Worked example: finding the share of Ti replaced by V at which TiB2 (P6/mmm) reaches a chosen mean nearest-neighbour distance

In this exercise we ask at which share of Ti replaced by V the mean nearest-neighbour distance of TiB2 (P6/mmm) reaches 1.8965 Å, within 0.0020 Å. We answer it with LDA calculations in VASP. For this exercise, a calculation can be done at 0, 33.3, 66.7 and 100 %, but not in between or beyond these values.

At 0 %, the first calculation gives 1.9356 Å.

We began at one end of the range and got a value above the target. The search can only continue in one direction now. Trying 66.7 % gives 1.9051 Å.

The last two runs define a straight line that meets the target at around 86 %. At 100 %, the closest setting, we get 1.8953 Å.

That is close enough to the target of 1.8965 Å, and we can stop.